Worked problem: a target surface energy among films that contain silver

The task is to find, among 12 films that contain silver, one with a surface energy of 1.568 J/m² within 0.030 J/m². Each candidate is calculated in turn with EAM in LAMMPS. Known mean nearest-neighbour distances of the candidates, from earlier calculations, are listed below.

```
candidate,crystal structure,film,mean nearest-neighbour distance (Å)
Ag2Au(0001),CdI2 type,14.5 Å,2.85
NiCu2Ag(110),P4mm,5.7 Å,2.52
Co2CuAg(110),P4mm,3.8 Å,2.48
CuAg(001),P2_1/m,17.9 Å,2.59
Al5NiAg2(110),Pmm2,9.3 Å,2.73
MgAg3(111),Cu3Au type,9.4 Å,2.85
TiAg3(111),Cu3Au type,9.4 Å,2.84
ZrAg(110),P4/nmm,9.7 Å,2.89
Ag8Au(100),I4/mmm,4.3 Å,2.78
CoCuAg(010),P2_1/m,6.7 Å,2.51
CoCu2Ag(11-20),P-6m2,7.8 Å,2.51
AlAg8(001),I4/mmm,8.1 Å,2.84
```

To choose the next candidate, use the trend seen earlier for films that contain silver: those with a larger mean nearest-neighbour distance mostly have a lower surface energy. The search begins with NiCu2Ag(110), which gives 1.318 J/m². The result lies below the target, so Co2CuAg(110), whose mean nearest-neighbour distance is smaller at 2.48 Å, is tried. It gives 1.556 J/m². This is the crystal that was looked for, so the search ends here.